ZrHf3O8 (I-42m): adjusting strain along [001] under uniaxial stress to reach a target effective electron mass

At which strain along [001] under uniaxial stress does the effective electron mass of ZrHf3O8 (I-42m) reach 0.813 mₑ, within 0.006 mₑ? We answer this with PBEsol calculations in ABINIT. Only the settings -2, -1, 0, +1 and +2 % are available, so the search is limited to these values.

We start at -1 % and get 0.779 mₑ.

Too low so far. To learn which way to move, we add a run at 0 %, which gives 0.809 mₑ.

That result is close enough to the target of 0.813 mₑ, and we stop after two runs.